The aim was to find the biaxial strain in the (001) plane for which Al4CoNiPt2 (Amm2) has a density of states near the Fermi level of 0.47 states/eV per atom, to a tolerance of 0.01 states/eV per atom. Calculations were carried out with r2SCAN in the unnamed plane-wave code. Runs are available at 0, +1.5, +3 and +4.5 % and at no other settings.

At 0 %, the initial run gave a value of 0.41 states/eV per atom. The result at the limiting setting was too low, which left a single direction open for the search. The value obtained with +1.5 % was 0.47 states/eV per atom. With this value inside the tolerance, the search was concluded.